This part of the report searches for the biaxial strain in the (0001) plane that gives ScGaBi2O6 (R-3) a minimum direct gap of 2.986 eV, within 0.008 eV, based on calculations with r2SCAN in VASP. The geometries were not relaxed as part of these calculations, but had been relaxed beforehand with PBEsol. Only the settings -3, -2, -1 and 0 % were available for the runs.

A first run was made at 0 % and gave 3.155 eV. Run one used an end setting and came out too high. That leaves settings on one side only. Next is −2 %, which gives 3.041 eV. According to a straight line through the last two points, the target lies at about −3.0 %. The nearest setting that can be used is −3 %, which gives 2.987 eV. This is close enough to the target of 2.986 eV, so the search ended after three runs.

For reference, every run from this search is collected in the following table, in the order they were made.

```
strain (%)  minimum direct gap (eV)
0                             3.155
−2                            3.041
−3                            2.987
```